The question here is which of 8 crystals that contain zinc has a band gap of 2.14 eV, within 0.10 eV. The band gap is calculated one candidate at a time with AM05 in Quantum ESPRESSO 7.5. Before these calculations, all structures were relaxed with r2SCAN.

Known values of the mean atomic mass for the candidates are collected in this table.

```
candidate       structure  mean atomic mass (u)
Mg3Ti2ZnSi2O12         P1                 24.11
Zn5Se2S3              R3m                 58.10
Zn2SeS               P3m1                 60.45
ZnO2                 Pa-3                 32.46
ZnBeTeSe             Pmm2                 70.24
Zn13Fe               C2/m                 64.70
Mg3ZnSi2Ge2O12         P1                 26.59
ZnSbS                Pnma                 73.07
```

In earlier results for crystals that contain zinc, crystals with a higher mean atomic mass were mostly found to have a smaller band gap. This is taken into account when selecting the next candidate.

For Zn5Se2S3, the first crystal calculated, the result is 1.43 eV. Since the value is too low, the next candidate is ZnO2, with a lower mean atomic mass of 32.46 u. Its result is 2.13 eV. Since this is within the tolerance of the target, no further crystals need to be examined.